Strain along [110] under uniaxial stress needed to reach a target minimum direct gap for AlN (rock salt)

Goal: find the strain along [110] under uniaxial stress at which AlN (rock salt) has a minimum direct gap of 6.30 eV within 0.01 eV, using LDA calculations in ABINIT 10.8.3. Runs are possible only at -3, -2, -1 and 0 %.

A first calculation at 0 % returns 6.21 eV. Too low: that was the outcome of the first run, made at the end of the available range. With the search now confined to one side, -1 % is tried next and gives 6.26 eV. Drawing a straight line through the last two points puts the target near -1.8 %, so -2 % comes next and gives 6.30 eV. The target of 6.30 eV is met within the tolerance, and the search is complete after three runs.

Run log, in chronological order:

```
strain (%)  minimum direct gap (eV)
0                              6.21
-1                             6.26
-2                             6.30
```